How we set the volume per atom of ZrTiSiGe (Pm) by changing the strain along [010] under uniaxial stress

We wanted to find the strain along [010] under uniaxial stress at which ZrTiSiGe (Pm) had a volume per atom of 16.42 Å³, give or take 0.01 Å³. For that we ran PBEsol in the unnamed code. Only the settings -1.6, -0.8, 0, +0.8 and +1.6 % are admissible for the calculations.

The first run, at 0 %, gave 16.47 Å³.
Since stretching a crystal usually gives it more volume, and our value was too high, we went to -0.8 % next. It came out at 16.42 Å³.
That landed within the tolerance, which ended the search.